**Band gap of AlGa4InN6 (P3m1) as a function of strain along [0001] under uniaxial stress**

This search varies the strain along [0001] under uniaxial stress for AlGa4InN6 (P3m1). The target is a band gap of 1.250 eV, give or take 0.010 eV. The calculations use PBEsol in Quantum ESPRESSO 7.5. Runs are possible only at -3, -2, -1 and 0 %.

The first run, at 0 %, gives 1.016 eV.
The first run at an extreme setting gave a value that was too low. This leaves settings on one side only. We therefore try −1 %. The result is 1.101 eV.
A straight line through the last two runs reaches the target at about −2.8 %. The nearest available setting is −3 %. It gives 1.250 eV.
This is within the tolerance of the target, 1.250 eV. The search ends here, after three runs.